## Searching among crystals that contain mercury for a given elastic constant C12

I wanted to find out which of 12 crystals that contain mercury had an elastic constant C12 of 49.07 GPa, within 0.70 GPa. The candidates were calculated one at a time with r2SCAN in the unnamed code.

Earlier calculations had given the mean nearest-neighbour distance for each candidate, as shown in the following table.

| candidate | structure | mean nearest-neighbour distance (Å) |
|---|---|---|
| Cd2HgSe2S | I-4m2 | 2.609 |
| NaHg2 | P6/mmm | 3.039 |
| HgSe | zinc blende | 2.678 |
| BeCdHgSe3 | P3m1 | 2.438 |
| Hg2TeSe | R3m | 2.719 |
| MgZnHgO3 | P3m1 | 1.994 |
| HgZnTe2 | P6_3mc | 2.698 |
| Cd5HgSe3S3 | P3m1 | 2.590 |
| Li2HgSiSe4 | I-42m | 2.394 |
| Ac2ZnHg | Heusler | 3.443 |
| Cu2HgSiTe4 | I-42m | 2.596 |
| SrHg | CsCl type | 3.436 |

Earlier results showed a trend for crystals that contain mercury: those with a larger mean nearest-neighbour distance mostly had a lower elastic constant C12. This guided which candidate was tried.

I started with SrHg, which gave 21.96 GPa. Since the result was below the target, I moved to a smaller mean nearest-neighbour distance and took Hg2TeSe (2.719 Å). This gave 34.72 GPa. To bring the value up, a candidate with a smaller mean nearest-neighbour distance was needed. The choice was Li2HgSiSe4, at 2.394 Å, and its result was 36.77 GPa. This was too low, so a crystal with a smaller mean nearest-neighbour distance was chosen next: MgZnHgO3, whose mean nearest-neighbour distance was 1.994 Å. It gave 95.96 GPa. After four runs, the search ended without a match. Based on the results so far and the rule that guided the search, the wanted crystal should have had a mean nearest-neighbour distance between 1.994 Å and 2.394 Å, but none of the untried candidates fell in that range. The closest result was that of Li2HgSiSe4, at 36.77 GPa.